Which of 16 crystals of three elements has an elastic constant C11 of 100.4 GPa, within 10.0 GPa? We calculate the elastic constant C11 with SevenNet-0 in SevenNet 0.13.0, one candidate at a time. Earlier calculations provide the volume per atom of every candidate, as listed here.

| candidate | volume per atom (Å³) |
|---|---|
| Nb2Cu3Ag (P3m1) | 15.5 |
| PbSb2O6 (P-31m) | 15.3 |
| Al5CuAg (P-6m2) | 16.0 |
| CdCo2Si (P4/mmm) | 13.0 |
| Cs2SiF6 (Fm-3m) | 20.7 |
| TiCo6Mo (P4/mmm) | 11.6 |
| ScAlN2 (R-3m) | 10.0 |
| TiMnO3 (R-3) | 11.2 |
| Sc4InN5 (R-3m) | 11.7 |
| In2SbP (P4/mmm) | 25.0 |
| TiNi2Sb (P6_3/mmc) | 15.0 |
| Nb2CN (P4/mmm) | 11.2 |
| LaGaIn (P-6m2) | 26.9 |
| Zr3Ge3N8 (R3) | 14.0 |
| MnCoO3 (R-3) | 10.0 |
| Fe2Co3Pd3 (R-3m) | 13.0 |

Earlier results show that, for crystals of three elements, the elastic constant C11 is mostly lower where the volume per atom is larger. This is the rule we use to pick candidates.

The first candidate is Nb2Cu3Ag, and its elastic constant C11 comes out at 122.9 GPa. We are too high, which points to a crystal with a larger volume per atom. With 16.0 Å³, Al5CuAg fits, and it gives 106.3 GPa. This is the crystal that meets the target, found after two runs.